Using SevenNet-0 in SevenNet, we go through 11 crystals that contain lead one at a time, looking for a formation energy of −1.29 eV/atom within 0.09 eV/atom. From earlier calculations we already know the volume per atom of each candidate:

| candidate | structure | volume per atom (Å³) |
|---|---|---|
| Ba3Nb2PbO9 | P6_3/mmc | 17.3 |
| Ba2Sn3PbO9 | P4/mmm | 14.5 |
| Ni3SnPbS2 | R-3m | 17.4 |
| BaPb3HF7 | Amm2 | 18.4 |
| BaPbSeS | R3m | 32.0 |
| CaTi2PbSO5 | Amm2 | 15.2 |
| SnPb3Te3Se | P4/mmm | 33.5 |
| TiRuPb2O6 | Pmm2 | 12.8 |
| BaSrZrPbO6 | Pmmm | 15.6 |
| CaTi2PbO6 | I-42m | 12.0 |
| CaPbS2 | R-3m | 25.4 |

The choice is guided by earlier results for crystals that contain lead, in which those with a larger volume per atom mostly have a higher formation energy.

The first candidate is CaTi2PbSO5, and its formation energy comes out as −2.51 eV/atom. That is too low, so next we take a crystal with a larger volume per atom: BaPbSeS, whose volume per atom is 32.0 Å³. It gives −1.33 eV/atom. Close enough to −1.29 eV/atom. This crystal is the one we were after.